Finding the biaxial strain in its plane that gives ZrHfSe2S2 (single layer) a set minimum direct gap

The biaxial strain in its plane is sought at which the minimum direct gap of ZrHfSe2S2 (single layer) comes to 0.596 eV (tolerance 0.020 eV). Method: PBE in CP2K 2026.2. The calculations can be run at -2, -1, 0, +1 and +2 % and at no other setting.

A first run at 0 % yields 0.843 eV. This is too high. To find the direction, a second run at +2 % gives 1.047 eV. The last two runs, joined by a straight line, point to about -2.4 %. At -2 %, the closest available, the result is 0.602 eV. The result is close enough to 0.596 eV, so the search is complete after three runs.